We search 8 films with (100) faces for a net spin moment per atom of 1.146 μB, within 0.050 μB, calculating one candidate after another with r2SCAN in the unnamed code. We used structures already relaxed with PBEsol and did not relax them again.

For each candidate, the density of states near the Fermi level is already known from earlier calculations, as listed here.

```
candidate          crystal structure                     film  DOS within 0.2 eV of the Fermi level (states/eV per atom)
Ti3Cr2N5(100)                   C2/m                   17.0 Å                                                      0.297
MnFe2Co3Ni(100)                    –  10 Å, Mn at the surface                                                      0.740
FeCo2Ni2(100)                      –  11 Å, Co at the surface                                                      0.930
YMn2GeC(100)                    Cmcm                    7.4 Å                                                      0.495
ScVSn2(100)                   Pmn2_1                    4.2 Å                                                      0.714
Mn5Fe3Os2B10(100)                  –   7 Å, Os at the surface                                                      0.463
ZrTiCoSi2(100)                 I-4m2                    5.6 Å                                                      0.492
AlCoRh2(100)                       –   8 Å, Al at the surface                                                      0.710
```

The choice follows a trend seen for films with (100) faces. Earlier results show that a higher density of states near the Fermi level mostly comes with a larger net spin moment per atom.

We start with MnFe2Co3Ni(100): 2.255 μB. Above the target, so a lower density of states near the Fermi level is next: Ti3Cr2N5(100) with 0.297 states/eV per atom. Result: 0.346 μB. A linear estimate through the last two points suggests a density of states near the Fermi level near 0.483 states/eV per atom. ZrTiCoSi2(100), with 0.492 states/eV per atom, is the nearest candidate left, and it gives 0.394 μB. Too low. We move to a higher density of states near the Fermi level and take ScVSn2(100), with 0.714 states/eV per atom, which gives 0.764 μB. Look at the interval first. The rule and the results put the wanted density of states near the Fermi level between 0.714 states/eV per atom and 0.740 states/eV per atom. Then look at what is still untried: none of it lands in that interval. That leaves ScVSn2(100) as the closest result, at 0.764 μB, after four runs.